For Hf2GeO6 (C222), we searched for the biaxial strain in the (100) plane that brings the density to 4.431 g/cm³, allowing a deviation of 0.006 g/cm³, using PBE as implemented in VASP. Runs are available at -2, -1, 0, +1 and +2 % and at no other settings.

Our first calculation was done at 0 %. It yields 4.372 g/cm³. The value so far is too low. Since stretching a crystal usually lowers its density, the next run moved to -1 %, which gave 4.400 g/cm³. A straight line through the last two runs reaches the target at about -2.1 %. The nearest available setting is -2 %, which gives 4.431 g/cm³. This meets the target of 4.431 g/cm³ within the tolerance, which concludes the search.